### Finding the pressure that gives Sr2ZnMoO6 (Fm-3m) a desired density

For Sr2ZnMoO6 (Fm-3m), we searched for the pressure that brings the density to 5.962 g/cm³, allowing a deviation of 0.010 g/cm³, using PET-MAD-S 1.6 as implemented in UPET 0.3.1. Runs are available at 0, 2.5, 5 and 7.5 GPa and at no other settings.

Our first calculation was done at 0 GPa. It yields 5.769 g/cm³. The value so far is too low. Since pressure raises the density, the next run moved to 2.5 GPa, which gave 5.867 g/cm³.

The linear estimate based on the last two runs is about 4.9 GPa. Running at 5 GPa, the nearest setting on offer, gives 5.960 g/cm³. This is close enough to 5.962 g/cm³ to satisfy the tolerance, and the search stops at this point.